### Which of the crystals that contain cadmium has the wanted maximum zone-centre phonon frequency without LO shift

This record follows a search through 10 crystals that contain cadmium for a maximum zone-centre phonon frequency without LO shift of 1042.09 cm⁻¹, within 20.00 cm⁻¹. Each candidate is calculated in turn with PET-MAD-S 1.6, using UPET 0.3.1.

Earlier calculations provide the mean nearest-neighbour distance for all candidates. They are collected here.

| candidate | structure | mean nearest-neighbour distance (Å) |
|---|---|---|
| SrLaCd4 | F-43m | 3.2029 |
| Zn3Cd3C2S2 | Cmm2 | 2.2351 |
| TlCdI3 | Cmcm | 3.0972 |
| CdPbH4 | P4/mmm | 2.2437 |
| CdHg2SnS4 | Pmmm | 2.7557 |
| Zn3Cd2Te4Se | Imm2 | 2.6594 |
| CdO | rock salt | 2.3521 |
| Na2CdAu4S4 | Ibam | 2.4652 |
| RbYCdN2 | P-4m2 | 2.4888 |
| MgCd4Te3Se2 | I-4m2 | 2.7300 |

We rely on a trend seen in earlier results for crystals that contain cadmium. Those with a larger mean nearest-neighbour distance mostly have a lower maximum zone-centre phonon frequency without LO shift. We start with SrLaCd4. Its maximum zone-centre phonon frequency without LO shift is 155.37 cm⁻¹. Too low. Moving to a smaller mean nearest-neighbour distance, the search takes CdPbH4, at 2.2437 Å, which returns 1042.56 cm⁻¹. This is the crystal we were looking for, and the search ends here.